MgO (rock salt): finding the pressure that gives the wanted static permittivity

The question here is which pressure brings the static permittivity of MgO (rock salt) to 7.95, within 0.10. I ran PBEsol in the unnamed plane-wave code to find it. The available runs cover 0, 5, 10 and 20 GPa and nothing in between.

The first run, at 0 GPa, gives 10.34. My first run used a setting at one end of the available range, and the value came out too high. That left only the settings on one side. I ran 5 GPa next, and it gave 9.49. A linear estimate gives about 14.1 GPa. The nearest available setting is 10 GPa, and there the value is 8.85. The linear estimate from the last two points is 17.0 GPa. I take 20 GPa as the nearest available setting. It gives 7.95. That is close enough, so no further runs were needed.